The question here is which of 12 crystals of three elements reaches a minimum direct gap of 1.3 eV, within 0.1 eV. Candidates are calculated one after the other with PBEsol+U, using Quantum ESPRESSO. The crystal structures had been relaxed with PBEsol before these calculations were made. For every candidate, the mean atomic mass is already known. It is given in the following table.

| candidate | structure | mean atomic mass (u) |
|---|---|---|
| Hf3SnO8 | I-42m | 65.2 |
| BaTiO3 | R3m | 46.6 |
| HfSiO4 | F-43m | 45.1 |
| Zn5SeS4 | R3m | 53.4 |
| CdZnS2 | P3m1 | 60.5 |
| SrTiO3 | P4mm | 36.7 |
| TiSiO4 | Fmmm | 23.3 |
| CaIn2Te4 | I-4 | 111.4 |
| Cd2SeS | P3m1 | 84.0 |
| HfTiO4 | P6_3 | 48.4 |
| CdFe2O4 | I4_1/amd | 41.2 |
| ZnIn2Te4 | I-4 | 115.1 |

Within crystals of three elements, previous results show an opposite trend between the two properties: as the mean atomic mass increases, the minimum direct gap mostly decreases. The next candidate is chosen with this in mind.

HfTiO4 is calculated first, with a result of 4.4 eV. That is above the target. The next candidate therefore has a higher mean atomic mass: ZnIn2Te4, at 115.1 u, which gives 0.9 eV. Drawing a straight line through the last two points gives a mean atomic mass of roughly 107.5 u for the target, and the nearest remaining candidate, CaIn2Te4 (111.4 u), yields 1.3 eV. At 1.3 eV, the value for CaIn2Te4 is close enough to 1.3 eV, and the search stops after three runs.